Question: at which pressure does the density of TaNb3AsP3 (Cm) reach 7.98 g/cm³, within 0.04 g/cm³? Calculations with r2SCAN in VASP 6.6.1 are used to find out. We can set up runs at 0, 5, 10, 15 and 20 GPa and at no other setting.

First run at 15 GPa: 8.56 g/cm³. So far the value is too high. Known from physics: pressure raises the density. Next run uses 5 GPa and gives 8.20 g/cm³.

Straight-line estimate: -1.1 GPa. The run at 0 GPa, nearest to it, yields 8.00 g/cm³. That is within the tolerance of the target, so the search stops here.